# Finding the biaxial strain in the (010) plane at which In4As3N (Pmm2) reaches a target density

We want the biaxial strain in the (010) plane at which In4As3N (Pmm2) has a density of 6.19 g/cm³. A tolerance of 0.02 g/cm³ is allowed. The runs use LDA in VASP. Runs are possible only at -2, -1, 0, +1 and +2 %.

First run: 0 %. Result: 6.10 g/cm³.

The value so far is too low. Since stretching a crystal usually lowers its density, the next setting is −2 %. It gives 6.25 g/cm³.

From the last two runs, a linear estimate gives about −1.2 %. The closest setting we can use is −1 %. This gives 6.18 g/cm³.

This meets the target of 6.19 g/cm³. The search took three runs.